At which biaxial strain in the (0001) plane does the mean nearest-neighbour distance of Si3Sn (P3m1) come to 2.4429 Å, within 0.0020 Å? This is answered with calculations using r2SCAN in VASP. The choice is limited to -2, -1, 0, +1 and +2 %, because runs were possible only at these settings.

At 0 %, the first calculation gives 2.4215 Å.

Up to this point the value was too low. It is known that stretching a crystal usually moves its atoms apart, so the search moved to +2 % and obtained 2.4420 Å.

This meets the target within the tolerance, which ended the search.